In this exercise, we search 10 crystals of three elements for one with a formation energy of -0.4025 eV/atom, to within 0.0400 eV/atom. Each candidate is calculated separately with LDA in VASP. From earlier calculations we already know the mean nearest-neighbour distance of every candidate. Here they are:

```
candidate  structure  mean nearest-neighbour distance (Å)
TiVC2          P-6m2                                2.011
CoSnSb2          R3m                                2.503
InAgAu3         P3m1                                2.703
Ge5Sn2S7        C2/m                                2.609
Co2AgW        P4/mmm                                2.545
Hf3Cu4Ge2      P-62m                                2.477
LuFe4P12        Im-3                                2.239
Sc2AlN3         C2/m                                2.104
TiVSi4          F222                                2.472
CoNiP2        P4/mmm                                2.402
```

Earlier results for crystals of three elements show that those with a larger mean nearest-neighbour distance mostly have a higher formation energy. We use this to guide the choice.

We start with TiVC2. Its formation energy is -0.4800 eV/atom.

Since we are below the target, we move to a larger mean nearest-neighbour distance and try Sc2AlN3, with a mean nearest-neighbour distance of 2.104 Å. This gives -2.0013 eV/atom.

This goes against the rule of thumb: Sc2AlN3 takes us further from the target. Clearly the mean nearest-neighbour distance is not the only factor, and the search goes on. Since we are below the target, we move to a larger mean nearest-neighbour distance and try Ge5Sn2S7, with a mean nearest-neighbour distance of 2.609 Å. This gives -0.3976 eV/atom.

The result is within the tolerance, and this crystal is the one the search was after.